The question is which of 10 crystals that contain magnesium has a formation energy of −2.4633 eV/atom, within 0.1000 eV/atom. The formation energy is calculated for one candidate at a time with MACE-MPA-0 in MACE.

Each candidate's mean nearest-neighbour distance, known from earlier calculations, appears in the following table.

| candidate | mean nearest-neighbour distance (Å) |
|---|---|
| MgCdHg8Se10 (P3m1) | 2.6992 |
| Mg3AsP (P3m1) | 2.6420 |
| Mg6Zn2BN (P4/mmm) | 2.3274 |
| Mg2Zn3CdS6 (P3m1) | 2.3985 |
| Mg5Se2S3 (R3m) | 2.5013 |
| MgCdSiGeO6 (R3) | 1.8940 |
| MgTiO3 (P4mm) | 1.8929 |
| MgZn2HgO4 (Cm) | 2.0326 |
| Mg3ZnSe2S2 (P3m1) | 2.4872 |
| MgCd (R-3m) | 3.0704 |

Among crystals that contain magnesium, a larger mean nearest-neighbour distance has mostly gone with a higher formation energy in earlier results. The choice of candidates follows this trend. The search opens with Mg6Zn2BN, which gives −0.0425 eV/atom. This is too high, so a crystal with a smaller mean nearest-neighbour distance is next: MgCdSiGeO6, with 1.8940 Å. It gives −2.1902 eV/atom. Too high. Next comes MgTiO3, whose mean nearest-neighbour distance is smaller, at 1.8929 Å, and its result is −2.8897 eV/atom. No remaining candidate has a mean nearest-neighbour distance between 1.8929 Å and 1.8940 Å, which is where the results so far and the guiding rule put the wanted crystal. The search therefore ends without finding it. The nearest value was −2.1902 eV/atom, obtained for MgCdSiGeO6.